Goal: a band gap of 6.703 eV for ScPO4 (I4_1/amd), within 0.004 eV, set by biaxial strain in the (001) plane. All runs are HSE06 calculations in Quantum ESPRESSO. Crystal structures were relaxed beforehand with PBEsol. Only the following settings are available for runs: -1, -0.5, 0, +0.5 and +1 %.

Run 1 is at −0.5 %: 6.745 eV. The value is above target. To find the direction, the next run is at 0 %: 6.725 eV. A straight-line estimate gives about +0.55 %. The nearest setting, +0.5 %, yields 6.703 eV. The target is met within the tolerance, which ends the search.